Target: an elastic constant C11 of 84.7 GPa, with a tolerance of 3.0 GPa. Candidates: 12 crystals that contain chlorine. Each is calculated in turn with PBE in ABINIT. The table below lists the mean nearest-neighbour distance for each candidate, taken from earlier calculations.

```
candidate,structure,mean nearest-neighbour distance (Å)
CsKICl,R3m,3.44
Ag2ClF,P4/mmm,2.57
YCl3,ReO3 type,2.64
CsRbICl,P4mm,3.45
Li2ClF,P4/mmm,2.32
NaCl,rock salt,2.85
TlCl,rock salt,3.26
Na3I2Cl,P-3m1,3.10
LiCl,rock salt,2.58
Li6BrClO2,P4/mmm,2.12
KCl,rock salt,3.19
CuCl,zinc blende,2.35
```

The choice is guided by earlier results for crystals that contain chlorine, where a larger mean nearest-neighbour distance mostly went along with a lower elastic constant C11. We start with NaCl. Its elastic constant C11 comes out as 47.9 GPa. Because the result is too low, Li6BrClO2 is calculated next. Its mean nearest-neighbour distance of 2.12 Å is smaller, and it yields 87.6 GPa. This crystal meets the target, and the search ends after two runs.